This entry records a search for the strain along [0001] under uniaxial stress at which Zn2SeS (R3m) attains a band gap of 1.45 eV to within 0.01 eV, using PBEsol in ABINIT. For this question the available runs cover -0.8, 0, +0.8 and +1.6 % only.

A first calculation at 0 % returns 1.41 eV. This is too low, and since a single run does not show which way to go, a second one is made at +1.6 %, giving 1.33 eV. A linear estimate from the last two results puts the target near -0.80 %, so the next run is at -0.8 %, the closest setting available, and gives 1.45 eV. With this the result falls inside the tolerance, so no further runs are needed.

Below, the same runs are set out one per row, following the order in which they were made.

```
strain (%)  band gap (eV)
0                    1.41
1.6                  1.33
-0.8                 1.45
```